Among 14 crystals that contain germanium, I searched for one whose minimum direct gap is 1.80 eV to within 0.10 eV. Each candidate was calculated separately with PBE+rVV10L in VASP. Before these calculations, I relaxed all structures with PBEsol. Below, each candidate is shown with its mean atomic mass, known in advance.

```
candidate	mean atomic mass (u)
MgGeO3 (R-3)	29
SiGeN2O (Cc)	29
Ru2SiGe (P2_1)	76
ZrGeO4 (I4_1/a)	38
Si3Ge3N8 (Pm)	30
Cd2SiGeO6 (R-3)	42
Hf3Ge3N8 (Pm)	62
GeO2 (Pbcn)	35
ZrGeO4 (Pmma)	38
In2SiGeO7 (Cm)	40
SiGe9 (Imm2)	68
Ge2CO6 (C2)	28
Si3Ge (Cm)	39
Cd2GeSnO6 (R3)	51
```

Among crystals that contain germanium, earlier results indicate that a higher mean atomic mass usually comes with a smaller minimum direct gap. This tells me which candidate to try.

I started with ZrGeO4 (Pmma) and obtained 2.65 eV. Since the value exceeds the target, I took Cd2GeSnO6, whose mean atomic mass is higher at 51 u. The result was 0.93 eV. From a straight line through the last two results, the target lies at a mean atomic mass of about 44 u. The run for Cd2SiGeO6, the nearest remaining candidate at 42 u, gave 1.86 eV. This is the crystal the search was meant to find, and no further candidates need checking.